At which strain along [111] under uniaxial stress does KCl (rock salt) have a volume per atom of 31.32 Å³? A deviation of up to 0.01 Å³ is accepted. The search uses PBE+D4 calculations run in CP2K. No runs can be made at settings other than -1, -0.5, 0, +0.5 and +1 %.

The first run is made at +0.5 %. It gives 31.45 Å³. The current value is too high. It is known that stretching a crystal usually gives it more volume. The next setting is chosen on that basis. The run uses -0.5 %. It gives 31.35 Å³.

Drawing a straight line through the last two runs puts the target at about -0.80 %. The run is made at -1 %, as close as possible. It gives 31.30 Å³. The settings -1 % and -0.5 % are neighbours in the range. The target of 31.32 Å³ lies between their results. Neither result is within the tolerance. The closer one is -1 %, with 31.30 Å³. A straight line between the two results reaches the target at about -0.80 %.